The search covers 12 crystals of two elements. Target: an effective electron mass of 0.12 mₑ, tolerance 0.01 mₑ. Each candidate is calculated separately with rSCAN in GPAW. Known band gaps of the candidates, from earlier calculations, are as follows.

| candidate | structure | band gap (eV) |
|---|---|---|
| CsCl | rock salt | 5.43 |
| InP | wurtzite | 1.08 |
| GeTe | R3m | 0.60 |
| NaCl | rock salt | 5.93 |
| CdSe | wurtzite | 1.06 |
| ZnTe | zinc blende | 1.80 |
| ZnS | zinc blende | 2.72 |
| Mg3As2 | Pn-3m | 1.18 |
| Rb2Te | antifluorite | 2.19 |
| AlP | wurtzite | 2.29 |
| K2Te | antifluorite | 2.50 |
| CuBr | zinc blende | 0.85 |

For crystals of two elements, earlier results show that those with a larger band gap mostly have a larger effective electron mass. The next candidate is chosen on this basis. CdSe is calculated first. Its effective electron mass is 0.09 mₑ. To raise the value, a crystal with a larger band gap is taken: Mg3As2, at 1.18 eV. Its result is 0.12 mₑ. This is the crystal sought, and the search ends.